The target is a band gap of 3.38 eV, within 0.10 eV, and the candidates are 9 crystals of three elements. Calculations with B3LYP in the unnamed code are run for one candidate after another.

For all candidates, the mean atomic mass is available before the search begins. The values are as follows.

| candidate | mean atomic mass (u) |
|---|---|
| K2PtCl6 (Fm-3m) | 54.0 |
| RbZnF3 (cubic perovskite) | 41.6 |
| CsPbBr3 (cubic perovskite) | 116.0 |
| CdAl2O4 (spinel) | 32.9 |
| CsCdF3 (cubic perovskite) | 60.5 |
| CsPbCl3 (cubic perovskite) | 89.3 |
| BaZrO3 (cubic perovskite) | 55.3 |
| CsCaF3 (cubic perovskite) | 46.0 |
| TlCdF3 (cubic perovskite) | 74.8 |

The choice of candidates is guided by earlier results for crystals of three elements: there, a higher mean atomic mass mostly comes with a smaller band gap. The first candidate is RbZnF3, with a calculated band gap of 6.47 eV. The result is above the target. The search therefore moves to a crystal with a higher mean atomic mass, CsPbCl3 (89.3 u), which gives 3.08 eV. By a straight line through the two latest results, the target lies near a mean atomic mass of 85.1 u. So next is TlCdF3, at 74.8 u: 5.79 eV. At this point the workflow stops. The rule used to choose candidates, together with the results gathered, places the wanted mean atomic mass between 74.8 u and 89.3 u. None of the candidates not yet computed has a value in that interval, so no further run is started. The nearest result was that of CsPbCl3, 3.08 eV.